The biaxial strain in the (0001) plane at which AlInO3 (R3c) attains a given band gap

At what biaxial strain in the (0001) plane does the band gap of AlInO3 (R3c) come to 2.11 eV, within 0.03 eV? This is settled by calculations with PBE in VASP. Runs could be performed at 0, +1.5, +3 and +4.5 % and at no other settings.

Starting at +3 %, the result is 1.93 eV.

The value is too low, but one run cannot show the direction. A second run at +1.5 % gives 2.12 eV.

The result meets the target of 2.11 eV within the tolerance, so the search stops here.

By interpolation between the runs, the setting for exactly 2.11 eV is about +1.58 %.